## Screening crystals that contain lutetium for a chosen value of the minimum direct gap

To find which of 11 crystals that contain lutetium reaches a minimum direct gap of 2.70 eV within 0.10 eV, the candidates are calculated one by one with PBEsol in VASP. For each candidate, the volume per atom is already known from earlier calculations and is given in the following table.

| candidate | volume per atom (Å³) |
|---|---|
| LuPb2SbO6 (P4/mmm) | 14.18 |
| LuBO3 (R-3c) | 11.24 |
| LuGaO3 (R-3c) | 10.75 |
| LuSc2AlO6 (P-6m2) | 11.90 |
| Ba2LuSbO6 (Fm-3m) | 14.43 |
| Lu2YScO6 (R32) | 13.21 |
| Lu2Sn2O7 (Fd-3m) | 12.23 |
| KLuSn2O6 (P4/mmm) | 12.89 |
| LiLu4AlSe8 (F-43m) | 25.18 |
| LiLu4ScS8 (F-43m) | 22.87 |
| LuSc2InN4 (P2/m) | 12.03 |

The choice of the next candidate draws on earlier results for crystals that contain lutetium: there, a larger volume per atom mostly accompanies a smaller minimum direct gap.

For LuGaO3, the first candidate, the minimum direct gap comes out as 3.76 eV. With the value too high, LuPb2SbO6 follows, having a larger volume per atom of 14.18 Å³. It gives 0.34 eV. The last two results, joined by a straight line, point to a volume per atom of about 11.81 Å³. With 11.90 Å³, LuSc2AlO6 comes closest of the remaining candidates. Its result is 3.54 eV. Drawing a straight line through the last two results places the target near a volume per atom of 12.50 Å³. The closest remaining candidate is Lu2Sn2O7, with 12.23 Å³, which yields 2.71 eV. Here the tolerance is met, and this crystal is the one that was looked for.